We want a band gap of 2.01 eV for SiC (wurtzite), within 0.01 eV. The setting to change is the biaxial strain in the (0001) plane. All runs are LDA calculations in ABINIT. Only a fixed set of settings can be used. These are -1, -0.5, 0, +0.5 and +1 %.

Our first calculation is at 0 %. It yields 2.14 eV.

The result is too high, and one run cannot tell us which way to move. At −1 % we get 2.01 eV. This is close enough to 2.01 eV. The search ends after two runs.